The question is which of 12 crystals that contain copper reaches a Young's modulus of 138.8 GPa, within 3.0 GPa. I compute the candidates one by one with EAM in LAMMPS 22 Jul 2025.

I list below the volume per atom of each candidate, as known from earlier calculations.

| candidate | structure | volume per atom (Å³) |
|---|---|---|
| CoCuAg2 | Pmm2 | 14.6 |
| Al6CuAg | P4/mmm | 16.1 |
| CoNi2Cu | C2/m | 11.2 |
| Cu2AgPt | P2 | 13.6 |
| Cu4Pt | R-3m | 12.2 |
| Cu6Pt | R-3m | 12.1 |
| TiAl4Cu | Amm2 | 16.1 |
| CoCu | Pmmn | 11.5 |
| Fe2CoCu3Pt2 | Pmm2 | 12.0 |
| CoCu5 | P4/mmm | 11.7 |
| CuAg | R-3m | 14.9 |
| Co5Ni2Cu | P3m1 | 11.2 |

My choice was guided by earlier results for crystals that contain copper. In these, a larger volume per atom mostly comes with a lower Young's modulus.

My first calculation is for Fe2CoCu3Pt2 and gives 124.7 GPa. Since the value is below the target, I choose CoNi2Cu, whose volume per atom is smaller at 11.2 Å³. Its result is 197.2 GPa. A linear estimate from the last two results points to a volume per atom near 11.8 Å³. The closest remaining candidate is CoCu5, at 11.7 Å³, which gives 137.7 GPa. This is the crystal I was looking for.